## Screening crystals of space group P4/nmm for a target maximum zone-centre phonon frequency without LO shift

We look among 15 crystals of space group P4/nmm for one with a maximum zone-centre phonon frequency without LO shift of 225.52 cm⁻¹, within 20.00 cm⁻¹. The candidates are calculated one after the other with PET-OMat-S, using UPET. For each candidate, the volume per atom is already known from previous calculations. These values are collected below.

| candidate | volume per atom (Å³) |
|---|---|
| ZrCuPb2 | 22.113 |
| MnAuAs | 18.067 |
| SrTiBePb2 | 24.895 |
| Cr4GaIn | 13.722 |
| CaMnZn | 21.548 |
| AgMo | 17.157 |
| SnSO | 16.466 |
| CaClF | 17.671 |
| TaMnP | 13.291 |
| InBi | 31.423 |
| TiBeCdPb2 | 24.228 |
| YMnGa | 19.774 |
| ZrAgGe2 | 18.385 |
| SrAgOF | 15.993 |
| ScInN2 | 12.300 |

For crystals of space group P4/nmm, previous results indicate that the maximum zone-centre phonon frequency without LO shift is mostly lower where the volume per atom is larger. The search makes use of this when choosing the next crystal.

We start with ZrCuPb2. Its maximum zone-centre phonon frequency without LO shift is 156.27 cm⁻¹. As the result lies below the target, the next choice is YMnGa, with a smaller volume per atom of 19.774 Å³. It gives 217.60 cm⁻¹. This crystal is therefore the one we were looking for, and no further candidates need checking.